This search determines the strain along [100] under uniaxial stress that brings the minimum direct gap of Ba2ScTaO6 (Pmm2) to 3.000 eV, within 0.030 eV. Calculations use B3LYP and are performed in VASP 6.6.1. Structural relaxation was performed separately, with r2SCAN. Runs are available only at the following settings: -3, -1.5, 0, +1.5 and +3 %.

The initial calculation at −1.5 % yields 3.290 eV. The value is too high, and the direction of change is not yet known. A second run at −3 % gives 3.519 eV. A straight line through the last two runs reaches the target at about +0.4 %. The nearest available setting is 0 %, which gives 3.151 eV. Assuming a linear dependence between the last two runs gives +1.2 %. The closest setting available, +1.5 %, yields 3.056 eV. The last two results, joined by a straight line, put the target near +2.4 %. The run is made at +3 %, the closest available setting, and gives 2.992 eV. This is within the tolerance, and the search ends.